**Choosing the share of Zn replaced by Hg that gives ZnTe (zinc blende) a target density**

We want the share of Zn replaced by Hg that brings the density of ZnTe (zinc blende) to 5.62 g/cm³, with a tolerance of 0.10 g/cm³. To find it, we run calculations with r2SCAN+SOC in the unnamed plane-wave code at several settings. Only the settings 0, 25, 50, 75 and 100 % are open to us, so we work with these.

Run one is at 25 % and yields 6.25 g/cm³.

The value is above the target, but a single run does not show the direction. A second run at 0 % gives 5.61 g/cm³.

We are within the tolerance now, and the search stops.